Which of the gallium-doped crystals that contain arsenic has the maximum gap near the Fermi level we want

Which of 9 gallium-doped crystals that contain arsenic has a maximum gap near the Fermi level of 1.329 eV, to within 0.030 eV? To find out, the maximum gap near the Fermi level is calculated for one candidate at a time with r2SCAN in VASP 6.6.1.

Earlier calculations already give the change in volume per atom of each candidate, as the table below shows.

\begin{tabular}{lrrr}
\hline
candidate & crystal structure & defect & change in volume (\%) \\
\hline
AlInSbAs & R3m & Ga-doped, cell of 28 atoms & -0.112 \\
MgGeAs2 & I-42d & Ga-doped, cell of 32 atoms & 0.094 \\
MgSnAs2 & I-42d & Ga-doped, cell of 32 atoms & -0.233 \\
Al7Sb3As4 & R3m & Ga-doped, cell of 42 atoms & 0.011 \\
Al2InSbAs2 & Imm2 & Ga-doped, cell of 30 atoms & 0.003 \\
In2AsP & R3m & Ga-doped, cell of 28 atoms & -1.554 \\
Al5As2P3 & R3m & Ga-doped, cell of 30 atoms & -0.046 \\
BAs & zinc blende & Ga-doped, cell of 32 atoms & 3.630 \\
SrCd2AsP & P4mm & Ga-doped, cell of 30 atoms & -0.627 \\
\hline
\end{tabular}

Looking at earlier results for gallium-doped crystals that contain arsenic, a larger change in volume per atom generally comes with a larger maximum gap near the Fermi level. This trend, limited to gallium-doped crystals that contain arsenic, shapes the search.

Beginning with Ga-doped Al2InSbAs2, we obtain a maximum gap near the Fermi level of 0.837 eV.

To bring the value up, the next choice has a larger change in volume per atom: Ga-doped MgGeAs2, at 0.094 %, giving 1.208 eV.

The result falls short, pointing to a crystal with a larger change in volume per atom. We take Ga-doped BAs, at 3.630 %, and obtain 1.309 eV.

That settles it: this is the crystal that meets the target of 1.329 eV.